Here the aim is to find, among 10 crystals that contain aluminium, one with a Young's modulus of 113.01 GPa, within 5.00 GPa. The calculations use SevenNet-0 in SevenNet and cover one candidate at a time.

Below, the formation energy of each candidate is given. All values stem from earlier calculations.

```
candidate          formation energy (eV/atom)
AlGa2Co3 (I4/mmm)                      -0.415
MnZnCrAl9 (P-6m2)                      -0.102
Al8Cu3Ir (C2)                          -0.348
Al2O3 (R-3)                            -2.985
Al2CuAg (Cm)                           -0.123
MnAl4Ag (I4/mmm)                       -0.062
AlGaPN (Pmm2)                          -0.452
Th2Al (I4/mcm)                         -0.239
Sc2AlRuO6 (R3)                         -2.678
Al3CoRh2 (P-3m1)                       -0.946
```

The choice is guided by earlier results. For crystals that contain aluminium, those with a higher formation energy mostly show a lower Young's modulus.

First, Al8Cu3Ir is calculated. The result is 17.53 GPa. The result is too low. The next candidate is Al3CoRh2, with a lower formation energy of -0.946 eV/atom. It gives 110.36 GPa. Al3CoRh2 gives 110.36 GPa, which meets the target.